Here the target is a gap between filled and empty levels of 0.7 eV, within 0.1 eV. There are 9 point defects in crystals that contain chlorine to choose from. We work through them one at a time with r2SCAN+D3(BJ) in VASP 6.6.1.

Each candidate's change in volume per atom is already known from earlier work. Here they are.

| candidate | crystal structure | defect | change in volume (%) |
|---|---|---|---|
| ZnCd2Cl6 | P-3m1 | 25% Ga | -0.72 |
| AgBiSCl2 | Cmcm | Zr-doped, cell of 30 atoms | -1.74 |
| CuBiSCl2 | Cmcm | 25% Zr | -2.06 |
| Bi2BrClO2 | P4mm | Pb-doped, cell of 24 atoms | 0.53 |
| SbI3Cl8 | P-1 | 11.1% Se | 1.46 |
| ZrCl4 | P2/c | Br-doped, cell of 30 atoms | 1.04 |
| BeCl2 | Ibam | 25% Te | 16.60 |
| ZrNCl | R-3m | S-doped, cell of 24 atoms | -0.24 |
| MgZnCl4 | P-4m2 | 6.25% Se | 1.32 |

Earlier work on point defects in crystals that contain chlorine helps here. In those crystals, the gap between filled and empty levels mostly rises as the change in volume per atom rises. So we pick candidates accordingly.

We begin with Zr-doped AgBiSCl2. It gives 0.0 eV. That is too low. So we pick a crystal with a larger change in volume per atom: SbI3Cl8 with 11.1% Se, whose change in volume per atom is 1.46 %. It gives 0.5 eV. The value falls short. We choose BeCl2 with 25% Te next, since its change in volume per atom, 16.60 %, is larger. It gives 1.2 eV. No match, then. The change in volume per atom of the wanted crystal ought to lie between 1.46 % and 16.60 %. That follows from the results and from the rule that guided the search. Yet none of the remaining candidates has a change in volume per atom in that range. The best result was for SbI3Cl8 with 11.1% Se: 0.5 eV.